A value of the biaxial strain in the (001) plane is sought for which NbGe2 (I4/mmm) has a Fermi velocity of 7.473 ×10⁵ m/s, within 0.010 ×10⁵ m/s. The Fermi velocity is calculated with r2SCAN using the unnamed plane-wave code. Calculations are available only at the settings -1.5, -0.75, 0, +0.75 and +1.5 %.

A first calculation is made at 0 %, with the result 7.377 ×10⁵ m/s. This is too low. Since one run does not show which direction to take, a second run is made at +0.75 %, giving 7.321 ×10⁵ m/s. The last two runs, joined by a straight line, put the target at roughly -1.29 %. The run is made at -1.5 %, the nearest available setting, and gives 7.469 ×10⁵ m/s. With this result inside the tolerance, the search is complete after three runs.